Searching among crystals of space group R3m for a given transverse speed of sound

Candidates from a set of 16 crystals of space group R3m are calculated in turn, with PET-MAD-S 1.6 in UPET 0.3.1, until one has a transverse speed of sound within 0.2 km/s of 2.9 km/s. For each candidate, the mean nearest-neighbour distance is already available from previous calculations.

| candidate | mean nearest-neighbour distance (Å) |
|---|---|
| Mg2AsBr | 2.55 |
| TiTa2NbC4 | 2.21 |
| ZnHg4Se5 | 2.61 |
| NbSi3C4 | 1.91 |
| ZnHg4S5 | 2.49 |
| In4SbAs2P | 2.63 |
| Al4AsP3 | 2.38 |
| Ge4Sn7C3 | 2.38 |
| HgZnTe2 | 2.70 |
| V6BiSb3 | 2.67 |
| Hf4Te3SeS4 | 2.64 |
| MgCd4Te5 | 2.82 |
| Si6SnC7 | 1.90 |
| Al3B2Sb3As2 | 2.37 |
| Al5Sb2As2P | 2.48 |
| Be2Cd2Te3Se | 2.47 |

Among crystals of space group R3m, a larger mean nearest-neighbour distance has mostly gone with a lower transverse speed of sound in earlier results. The choice of candidates follows this.

The first candidate is ZnHg4S5. Its transverse speed of sound comes out as 1.5 km/s. Since the value is too low, the search moves to a smaller mean nearest-neighbour distance. TiTa2NbC4, with 2.21 Å, gives 3.9 km/s. Joining the last two results by a straight line gives a mean nearest-neighbour distance of about 2.33 Å for the target. Al3B2Sb3As2, whose mean nearest-neighbour distance is 2.37 Å, is the nearest remaining choice and gives 3.0 km/s. This crystal is the one sought, and the search ends.